**CuH4C5SN3 (P2_1): lattice parameter a controlled by pressure**

To locate the pressure that brings the lattice parameter a of CuH4C5SN3 (P2_1) to 3.469 Å (tolerance 0.010 Å), we carried out a series of r2SCAN+rVV10 calculations with VASP. Calculations are available only at the following settings: 0, 2, 4 and 6 GPa.

At 0 GPa, the calculation gives 3.683 Å. It is known that pressure usually shortens the lattice parameters. As the value so far was too high, the search moved to 2 GPa, where the result was 3.555 Å. A linear estimate from the last two results places the target near 3.3 GPa. At the closest available setting, 4 GPa, we obtain 3.471 Å. This lies within the tolerance of the target value, and the search therefore stops here.